The goal is a transverse strain of −1.261 % for Mg3Zn3Al4N8 (C2), give or take 0.100 %. The question is what strain along [010] under uniaxial stress gets there. We use PBEsol calculations in VASP 6.6.1 to find out. Runs were possible at a fixed set of settings only. These were -3, -1.5, +1.5 and +3 %.

A first calculation at −3 % gives 1.346 %. The current value is too high. Here the physics helps, since a crystal that is stretched in one direction usually shrinks across it. The next setting is therefore +1.5 %. It gives −0.651 %.

Draw a straight line through the last two points. It reaches the target near +2.9 %. At +3 %, the nearest option, the result is −1.290 %. The target is reached, and the search ends after three runs.